## The biaxial strain in the (001) plane at which GeO2 (rutile) reaches a chosen band gap

The band gap of GeO2 (rutile) depends on the biaxial strain in the (001) plane, and the task is to find the setting at which it equals 3.270 eV within 0.020 eV. All calculations use HSE06@PBE in GPAW. The geometries were taken from an earlier relaxation with PBEsol. Runs can be carried out only at -1.5, -0.75, 0, +0.75 and +1.5 %, so the answer has to be found among these settings.

As a starting point, a run at +0.75 % yields 3.329 eV. The value lies above the target. Since one run alone does not indicate the direction to take, a second calculation is done at +1.5 %, which gives 3.265 eV. This result lies close enough to the target, so no further runs are needed. An interpolation between the calculated points suggests that the value of 3.270 eV itself corresponds to about +1.441 %.